**Screening crystals that contain hydrogen for a target band gap**

The question is which of 10 crystals that contain hydrogen has a band gap of 5.13 eV, within 0.20 eV. The band gap is calculated with PBE+D2 in Quantum ESPRESSO 7.5, one candidate after the other. Before these calculations, all structures had been relaxed with PBEsol. The table lists the mean atomic mass of each candidate. These values are already known.

| candidate | structure | mean atomic mass (u) |
|---|---|---|
| Li2H4BrClO2 | P2_1/m | 16.53 |
| MgZnH2F2 | Cmmm | 21.62 |
| LiH2ClO | Cmcm | 12.08 |
| ZnCdH2F2 | Cmmm | 36.30 |
| Li4H8BrCl3O4 | Pm | 14.30 |
| Li2HCl | R-3m | 12.58 |
| LiH2BrO | Cmcm | 20.97 |
| Li4H8Br3ClO4 | Pm | 18.75 |
| Sr2H2BrCl | P4mm | 48.77 |
| SrZnH2F2 | Cmmm | 32.17 |

The choice follows a trend seen in earlier results for crystals that contain hydrogen. When the mean atomic mass is higher, the band gap is mostly smaller.

We start with LiH2ClO. It gives 5.69 eV. Too high. We pick a candidate with a higher mean atomic mass, Li2H4BrClO2 (16.53 u). The result is 5.16 eV. The search is complete. This is the crystal it was looking for.